For YAuSn (P6_3mc), the share of Au replaced by Cd was sought at which the lattice parameter a equalled 4.6919 Å to within 0.0030 Å. All runs used PBEsol in VASP. No runs could be made outside the settings 0, 8.33, 16.67 and 25 %.

The search started at 0 %, which gave 4.6395 Å. The search started from an end setting, where the value was found to be too low. This left settings on one side only. 8.33 % followed and yielded 4.6603 Å.

The step had not gone far enough. Going on to 25 % gave 4.6917 Å. The tolerance was met, and the search ended here.

A complete log of the runs, in order of execution, follows.

| share replaced (%) | a (Å) |
|---|---|
| 0 | 4.6395 |
| 8.33 | 4.6603 |
| 25 | 4.6917 |